Finding a crystal with a target maximum zone-centre phonon frequency without LO shift among crystals of space group I-4

Using the unnamed code at the r2SCAN level, I search 14 crystals of space group I-4 for a maximum zone-centre phonon frequency without LO shift of 208.1 cm⁻¹, with a tolerance of 20.0 cm⁻¹, calculating one candidate at a time. From earlier calculations, I have the following values of volume per atom for the candidates.

```
candidate    volume per atom (Å³)
Zn2GeSnAs4                   23.9
GaCuHg2Te4                   31.1
HfSnS4                       29.4
ZnAl2Se4                     24.2
CdAgAuSiS4                   22.1
Al4GaSb5                     29.3
GeSn5N8                      14.3
Cd2GeSnAs4                   26.8
LiAgB2S4                     15.5
Be2GeSnAs4                   21.0
BaLiAgGeSe4                  26.3
Zn4BeSe5                     21.5
Zn2SiGeSb4                   28.0
NaGa2AgTe4                   32.4
```

I guide the selection by a trend seen in earlier results for crystals of space group I-4: a larger volume per atom mostly comes with a lower maximum zone-centre phonon frequency without LO shift.

1. For the first candidate, Cd2GeSnAs4, the calculation gives 251.9 cm⁻¹.
2. Too high. A crystal with a larger volume per atom comes next, namely Zn2SiGeSb4 at 28.0 Å³, which gives 332.2 cm⁻¹.
3. The value for Zn2SiGeSb4 runs against the expected trend, so I cannot rely on the volume per atom alone. With the result above the target, I move to GaCuHg2Te4, whose volume per atom of 31.1 Å³ is larger. The calculation gives 201.8 cm⁻¹.

GaCuHg2Te4 reaches the target with 201.8 cm⁻¹, after three runs in total.